Which of the crystals with the cubic perovskite structure has the wanted Young's modulus

The task is to find, among 13 crystals with the cubic perovskite structure, one with a Young's modulus of 279 GPa, to within 10 GPa. Each candidate is calculated separately with PBEsol in VASP.

Earlier calculations give the formation energy for every candidate, as listed below.

<table>
<tr><th>candidate</th><th>formation energy (eV/atom)</th></tr>
<tr><td>CsZnCl3</td><td>-1.50</td></tr>
<tr><td>PbZrO3</td><td>-2.52</td></tr>
<tr><td>KPdF3</td><td>-1.84</td></tr>
<tr><td>KNiF3</td><td>-2.15</td></tr>
<tr><td>BaCrO3</td><td>-2.44</td></tr>
<tr><td>NaNbO3</td><td>-2.59</td></tr>
<tr><td>CsScBr3</td><td>-1.77</td></tr>
<tr><td>CsPbI3</td><td>-1.16</td></tr>
<tr><td>BaFeO3</td><td>-2.05</td></tr>
<tr><td>NaAgF3</td><td>-1.68</td></tr>
<tr><td>CsPbF3</td><td>-2.51</td></tr>
<tr><td>KPtF3</td><td>-1.55</td></tr>
<tr><td>LaAlO3</td><td>-3.45</td></tr>
</table>

For crystals with the cubic perovskite structure, previous results suggest a simple guide: where the formation energy is higher, the Young's modulus is mostly lower. The candidates are picked with this in mind. We begin with CsPbF3. Its Young's modulus comes out as 47 GPa. Since the result lies below the target, we turn to a crystal with a lower formation energy. This is LaAlO3, at -3.45 eV/atom, and it gives 345 GPa. Since the result lies above the target, we turn to a crystal with a higher formation energy. This is NaNbO3, at -2.59 eV/atom, and it gives 274 GPa. This crystal meets the target of 279 GPa, and the search stops after three runs.